## Screening of crystals that contain gallium by band gap

Of 9 crystals that contain gallium, the one whose band gap equals 2.37 eV to within 0.10 eV is to be identified. Calculations are done singly, with WC using SIESTA. The structures used here are those obtained from a relaxation with LDA.

The following table gives the known mean atomic mass of each candidate.

| candidate | mean atomic mass (u) |
|---|---|
| GaIn5As2P4 (Pm) | 76.46 |
| GaInO3 (P6_3/mmc) | 46.51 |
| ScAlGa2S6 (R3) | 40.37 |
| GaIn5As5P (Pm) | 87.45 |
| AlGa2InS6 (R3) | 47.36 |
| ScGa2N3 (P3m1) | 37.74 |
| Ti2AlGa (Pmm2) | 48.11 |
| ScGa2InO6 (R3) | 39.52 |
| Ga2BiN3 (P3m1) | 65.07 |

For crystals that contain gallium, previous results indicate that the band gap is mostly smaller when the mean atomic mass is higher. This is used to order the candidates.

The search began with AlGa2InS6. Its band gap came out as 1.13 eV. The result falls short of the target. The next candidate is therefore ScGa2N3, whose mean atomic mass is lower at 37.74 u. Its result was 2.41 eV. The result matches the target of 2.37 eV, so this is the crystal that was looked for. The search took two runs.